Here 10 crystals of space group Cm that contain antimony are checked one at a time for a bulk modulus of 46 GPa, to within 2 GPa, using MACE-MPA-0 in MACE.

Here is the mean nearest-neighbour distance of each candidate, from earlier calculations.

| candidate | mean nearest-neighbour distance (Å) |
|---|---|
| In3SbAsP | 2.642 |
| AlGa4In3Sb8 | 2.715 |
| Al2SbP | 2.451 |
| Al5SbAs5P | 2.459 |
| Al3SbAsP | 2.441 |
| Al3GaGeSb2Te | 2.561 |
| AlGa2In2Sb5 | 2.715 |
| Ga3SbAsP | 2.448 |
| GaB5Sb3As3 | 2.174 |
| NbGa2SbO8 | 1.922 |

In earlier results for crystals of space group Cm that contain antimony, the bulk modulus was mostly lower where the mean nearest-neighbour distance was larger. This helps decide which candidate to try.

We start with Al3GaGeSb2Te and get 51 GPa. The result is too high. We move to In3SbAsP, whose mean nearest-neighbour distance is larger at 2.642 Å, and get 50 GPa. Since the result is too high, we turn to AlGa4In3Sb8, which has a larger mean nearest-neighbour distance (2.715 Å). It gives 45 GPa. This is the one. No further candidates are needed.